Among 14 crystals of three elements, a crystal with a band gap of 3.23 eV, within 0.10 eV, is sought. Each band gap comes from an rSCAN calculation in GPAW, done one candidate after another. Before these calculations, all structures were relaxed with r2SCAN.

Known values of mean atomic mass for all candidates are as follows.

```
candidate  structure  mean atomic mass (u)
PtRuW2          Pmm2                 166.0
Si2GeO6           C2                  25.0
YAl5N6         P-3m1                  25.7
LaNbO4         P-4m2                  49.3
Al3NiCu2       P-3m1                  44.5
InAu2Pd         P3m1                 153.8
Al5Ga3As8       P3m1                  59.0
YGa5N6         P-3m1                  43.5
K3PCl6         Fm-3m                  36.1
TiCu6W          Pmm2                  76.6
ZrNbN2          R-3m                  53.0
RbAgO         I4/mmm                  69.8
Ta2NbC3        P-3m1                  81.8
MgZnO2          R-3m                  30.4
```

In earlier results for crystals of three elements, crystals with a higher mean atomic mass mostly show a smaller band gap, and the candidates are chosen accordingly.

Al3NiCu2 is the first candidate. Its band gap is 0.00 eV.

Since the result is too low, Si2GeO6 is chosen for its lower mean atomic mass (25.0 u). It gives 5.54 eV.

The last two results, joined by a straight line, suggest a mean atomic mass near 33.1 u. Next is MgZnO2 (30.4 u), the closest remaining, with 3.38 eV.

K3PCl6 follows, as its mean atomic mass of 36.1 u is higher and the last result was too high. The result is 3.23 eV.

This is within the tolerance of the target, so this crystal is the one sought.